### Solution: a crystal among crystals that contain gallium with a set formation energy

We search 12 crystals that contain gallium for a formation energy of -0.57 eV/atom, allowing 0.08 eV/atom. The candidates are calculated one after another with r2SCAN, using the unnamed code. Below, each candidate is listed with its mean atomic mass, which is known beforehand.

```
candidate	mean atomic mass (u)
GaCd2AgS4 (I-42m)	66.33
Ti2GaMo (P4/mmm)	65.35
ScAl2GaP4 (P4/mmm)	36.57
GaWB (Cmcm)	88.12
AlGaTeO6 (P-42_1m)	35.59
Ga2In2AsP3 (Pmm2)	67.12
GaAlN2 (P-6m2)	31.18
Ga2In4As3P3 (P3m1)	76.37
Ga5Sb4P (P4/mmm)	86.66
AlGaO3 (R3c)	28.94
GaAlAs2 (P-4m2)	61.64
Ga4Co6Ge3Sn (C2)	69.22
```

In crystals that contain gallium, as earlier results show, the formation energy is mostly higher where the mean atomic mass is higher. This points to which candidate to take.

We begin with AlGaO3. Its formation energy comes out as -2.68 eV/atom. Too low. A higher mean atomic mass should help, so the next candidate is Ga5Sb4P, with a mean atomic mass of 86.66 u. It gives 0.29 eV/atom. A straight line through the last two results puts the target at a mean atomic mass of about 69.95 u. Among the remaining candidates, Ga4Co6Ge3Sn comes nearest, with 69.22 u, and gives -0.05 eV/atom. The linear estimate from the last two results is a mean atomic mass of about 42.55 u. Of the crystals left, ScAl2GaP4, at 36.57 u, is nearest, and it gives -0.56 eV/atom. Its value matches the target of -0.57 eV/atom within the tolerance, and the search stops after four runs.